Longitudinal speed of sound among crystals of three elements

Which of 14 crystals of three elements has a longitudinal speed of sound of 5.793 km/s, within a tolerance of 0.200 km/s? To answer this, the longitudinal speed of sound is computed for each candidate in turn with PET-OMAD-S in UPET. Earlier calculations provide the mean nearest-neighbour distance of each candidate, as listed in the following table.

```
candidate         structure  mean nearest-neighbour distance (Å)
TaNbSb2                  P1                                2.768
Ga2InAs3               P3m1                                2.481
GaAl3N4                  Pm                                1.897
Si7SnC8                  Pm                                1.895
Ta2NbN3                Imm2                                2.208
ScCuTe2                R-3m                                2.823
TiTaN2                P-6m2                                2.168
CaIn2Sn              P4/mmm                                3.254
Ba3PbSe4              Pm-3m                                3.230
Al5BP6                   Cm                                2.235
Hf4CN3                 C2/c                                2.245
SrTiO3     cubic perovskite                                2.106
Cd5Te4Se             I4/mmm                                2.900
CaCd3F8               Pm-3m                                2.338
```

In crystals of three elements, a larger mean nearest-neighbour distance has usually been associated with a lower longitudinal speed of sound. This observation, limited to crystals of three elements, guides the order in which candidates are examined.

The initial candidate, TiTaN2, gives a value of 6.964 km/s.

This result is too high, so a crystal with a larger mean nearest-neighbour distance is taken next: CaCd3F8, whose mean nearest-neighbour distance is 2.338 Å. It gives 5.069 km/s.

The last two results, taken along a straight line, suggest a mean nearest-neighbour distance near 2.273 Å. Among those not yet calculated, Hf4CN3 comes closest at 2.245 Å. Its result is 5.879 km/s.

This crystal is therefore the one sought, and the search concludes.